# A crystal with the wanted band gap among crystals of space group R32 that contain oxygen

We go through 11 crystals of space group R32 that contain oxygen one at a time, computing the band gap with LDA in VASP, until one lands within 0.10 eV of 2.09 eV. We take structures that were relaxed beforehand with PBE, not with the method of these calculations. Known beforehand for all candidates, the mean atomic mass is:

```
candidate  mean atomic mass (u)
NaLiNb2O6                 31.17
MgHfAl2O6                 35.28
BaHfAl2O6                 46.58
SrHfAl2O6                 41.61
ScBiO3                    60.39
Sc4S3O3                   32.40
ScAlO3                    23.99
Sc4Se3O3                  46.47
HfAl2PbO6                 53.56
Zr3O                      72.42
CaHfAl2O6                 36.85
```

Earlier results for crystals of space group R32 that contain oxygen show that those with a higher mean atomic mass mostly have a smaller band gap. This guides the choice of candidates.

First candidate: CaHfAl2O6. Its band gap comes out at 3.69 eV. We need a lower value and turn to HfAl2PbO6, with a higher mean atomic mass of 53.56 u. It returns 2.26 eV. Linear estimate: a mean atomic mass of about 55.55 u. Nearest remaining candidate: ScBiO3 (60.39 u). Result: 2.09 eV. This is the crystal we want, and the search ends.